To find the thickness of a film with (110) faces at which GaAs (zinc blende) has an electron affinity of 4.13 eV (within 0.04 eV), I did a series of PBEsol runs with GPAW. The calculations can only be run at 6, 10.1, 14.1 and 18.1 Å.

I started at 10.1 Å, which gave 4.27 eV. Since the result is above the target and one run says nothing about the direction, I ran a second calculation at 18.1 Å, which came to 4.12 eV. That falls within the tolerance, so no further runs were needed.